### Locating the biaxial strain in the (001) plane at which NiPdPt2Si4 (Pm) attains a prescribed strain normal to the plane

This section follows a search for the biaxial strain in the (001) plane that gives NiPdPt2Si4 (Pm) a strain normal to the plane of -0.754 %, within 0.200 %, the strain normal to the plane being calculated with PBEsol in SIESTA 5.4.2. At our disposal are runs at the settings -1.5, -0.75, +0.75 and +1.5 % and at no others, and it is within this set that the answer has to be found.

Starting at -0.75 %, one obtains 0.778 %.
It is known that a crystal that is stretched in a plane usually gets thinner across it. With the current value too high, this fixes the side on which the search must continue, and the run with +1.5 % returned -1.517 %.
A straight line through the last two runs reaches the target at about +0.75 %. The nearest available setting is +0.75 %, which gives -0.778 %.
This meets the target -0.754 % within the tolerance, which concludes the search after three runs.

The runs described above are collected in the following table in the order in which they were carried out.

<table>
<tr><th>strain (%)</th><th>normal strain (%)</th></tr>
<tr><td>-0.75</td><td>0.778</td></tr>
<tr><td>1.5</td><td>-1.517</td></tr>
<tr><td>0.75</td><td>-0.778</td></tr>
</table>